Our target is a lattice parameter a of 3.89 Å, with a tolerance of 0.02 Å. The candidates are 9 crystals of space group P4mm that contain oxygen. We compute their lattice parameters a one by one with PBE+D3(BJ) in the unnamed code.

The following table lists the mean atomic mass of each candidate, which is known beforehand.

| candidate | mean atomic mass (u) |
|---|---|
| ZnSnO2 | 54 |
| CuBiO2 | 76 |
| MgSnO3 | 38 |
| NaBiO2 | 66 |
| KBiO2 | 70 |
| MgTiO3 | 24 |
| AgBiO2 | 87 |
| LiBiO2 | 62 |
| MgHfO3 | 50 |

Among crystals of space group P4mm that contain oxygen, a higher mean atomic mass mostly goes with a larger lattice parameter a. This is known from earlier results. It helps us choose the next candidate.

The first candidate is LiBiO2. Its lattice parameter a comes out as 3.94 Å. The last result lies above the target. We pick ZnSnO2, since its mean atomic mass of 54 u is lower. Its result is 3.88 Å. That is close enough to 3.89 Å. This crystal is our answer.